Out of 12 crystals that contain phosphorus, which one has a density of 3.305 g/cm³, within 0.090 g/cm³? We calculate density one candidate at a time with r2SCAN+D4 in the unnamed plane-wave code.

We already have the mean atomic mass for every candidate, listed below.

```
candidate  structure  mean atomic mass (u)
Ga2PN           P3m1                    46
GaAlP2         I-42d                    40
B3PN2         Cmc2_1                    15
B2PN            Amm2                    17
In5As2P3         R3m                    82
Zn2GaPN4         I-4                    36
GaP         wurtzite                    50
In2AsP          P3m1                    84
In7As6P          R3m                    92
CuAgSi4P6         Cm                    39
Ga2AsP          P3m1                    61
Ga2PN         Pmn2_1                    46
```

Here's a helpful pattern: among crystals that contain phosphorus, the mean atomic mass and the density tend to rise together. A higher mean atomic mass mostly means a higher density.

1. Starting with B2PN, the result is 2.191 g/cm³.
2. This is too low. A crystal with a higher mean atomic mass is next. This is GaAlP2, with a mean atomic mass of 40 u. It gives 3.259 g/cm³.

So the search stops here: this crystal is the one, found after two runs.